Which of 12 crystals that contain sulfur has a band gap of 2.168 eV, to within 0.080 eV? The band gap is calculated for one candidate at a time, with HSE06@PBE in GPAW. Before these calculations, all structures were relaxed using PBE. The table below lists the mean atomic mass of each candidate, which is already known.

```
candidate     structure  mean atomic mass (u)
Cd10Te8SeS           Cm                112.80
ZrHfS4            P-4m2                 66.33
Pb2SeS             P4mm                131.36
Zn5Te2SeS2       C222_1                 72.52
Mg2Zn2Cd2S5O         Cm                 48.37
Na3SbS4         P-42_1c                 39.87
Zn3Se2S            Imm2                 64.36
PbSO4            Pmn2_1                 50.54
Rb4SeS4           P-43m                 61.01
Mg6Te2SeS3         P3m1                 48.02
Pb4TeS3              P1                131.57
KS                P-62m                 35.58
```

For crystals that contain sulfur, previous calculations suggest that as the mean atomic mass rises, the band gap tends to fall. We choose the next candidate on that basis.

Our first candidate, Pb4TeS3, gives 0.939 eV.

To bring the value up, we pick a crystal with a lower mean atomic mass: Zn5Te2SeS2, at 72.52 u. This gives 1.798 eV.

A straight line through the last two results puts the target at a mean atomic mass of about 47.09 u. Of the remaining candidates, Mg6Te2SeS3 comes nearest (48.02 u), and it gives 2.118 eV.

This is the crystal we were looking for, so the search stops here.